A target shear modulus among crystals of space group Im-3m

Among 13 crystals of space group Im-3m, the aim is to find one with a shear modulus of 23.56 GPa, within 5.00 GPa, calculating one candidate at a time with PET-OMAD-S in UPET 0.3.1. Listed in the following table is the mean nearest-neighbour distance of each candidate, as obtained in earlier calculations.

| candidate | mean nearest-neighbour distance (Å) |
|---|---|
| Re3MoO12 | 1.8690 |
| ReW3O12 | 1.8841 |
| Ti4Fe3Re | 2.5707 |
| TiRu4Si3 | 2.5413 |
| Al4CoRu3 | 2.5476 |
| Sc3ZrRu4 | 2.7514 |
| Ta7W | 2.8246 |
| AlRu4Ge3 | 2.5843 |
| Sc4Cu3Ru | 2.7675 |
| Li3LaAg4 | 2.9504 |
| Al3Ru4Si | 2.5552 |
| Al4NiOs3 | 2.5700 |
| Cs4IBr3 | 3.7370 |

The choice of the next candidate draws on earlier results for crystals of space group Im-3m: there, a larger mean nearest-neighbour distance mostly accompanies a lower shear modulus.

For ReW3O12, the first candidate, the shear modulus comes out as 124.74 GPa. With the value too high, Li3LaAg4 follows, having a larger mean nearest-neighbour distance of 2.9504 Å. It gives 8.76 GPa. From a straight line through the last two points, a mean nearest-neighbour distance of about 2.8143 Å should meet the target. The nearest candidate left is Ta7W, at 2.8246 Å, giving 24.75 GPa. With this result inside the tolerance, the search among crystals ends after three runs.